Which of 12 elemental crystals has a bulk modulus of 89.5 GPa, within 10.0 GPa? We calculate the bulk modulus with r2SCAN in the unnamed code, one candidate at a time. From earlier calculations, the candidates have the following mean nearest-neighbour distances:

\begin{tabular}{lrr}
\hline
candidate & structure & mean nearest-neighbour distance (Å) \\
\hline
Ge & I4/mmm & 2.4464 \\
Tc & hcp & 2.7016 \\
Al & hcp & 2.8081 \\
Sr & bcc & 4.1658 \\
Cd & P6\_3/mmc & 3.0021 \\
Pd & Fd-3m & 2.7063 \\
Na & hcp & 3.7577 \\
C & I4/mmm & 1.5182 \\
Hf & fcc & 3.1643 \\
Si & Ia-3 & 2.3185 \\
Cr & bcc & 2.4502 \\
Mg & hcp & 3.1495 \\
\hline
\end{tabular}

In elemental crystals, a larger mean nearest-neighbour distance usually comes with a lower bulk modulus, according to earlier results. The search relies on this.

1. We start with Ge. Its bulk modulus comes out as 64.8 GPa.
2. The value is too low. Next comes Si, with a smaller mean nearest-neighbour distance of 2.3185 Å, and it gives 91.7 GPa.

The result matches the target of 89.5 GPa within the tolerance. This is the crystal the search looks for.